### Worked example: which of the crystals of two elements has the wanted elastic constant C44

Exercise: search 9 crystals of two elements for an elastic constant C44 of 110 GPa. The tolerance is 4 GPa. We calculate one candidate at a time with WC in SIESTA.

Earlier calculations provide one number per candidate, the volume per atom. The table shows them.

| candidate | structure | volume per atom (Å³) |
|---|---|---|
| InPt3 | Cu3Au type | 16.1 |
| FeRh | CsCl type | 13.2 |
| YAg | CsCl type | 22.8 |
| VH2 | fluorite | 6.1 |
| AgI | zinc blende | 33.6 |
| AuPd | CsCl type | 15.9 |
| CdO | rock salt | 13.0 |
| HfN | WC type | 11.8 |
| HgSe | zinc blende | 29.8 |

Among crystals of two elements, a larger volume per atom mostly goes with a lower elastic constant C44. This is known from earlier results. It helps us choose the next candidate. First we take InPt3. Its elastic constant C44 is 90 GPa. We are below the target. We therefore move to a smaller volume per atom. The candidate HfN has 11.8 Å³ and gives 96 GPa. The last result lies below the target. We pick VH2, since its volume per atom of 6.1 Å³ is smaller. Its result is 107 GPa. That completes the search. The answer is VH2, at 107 GPa, after three runs.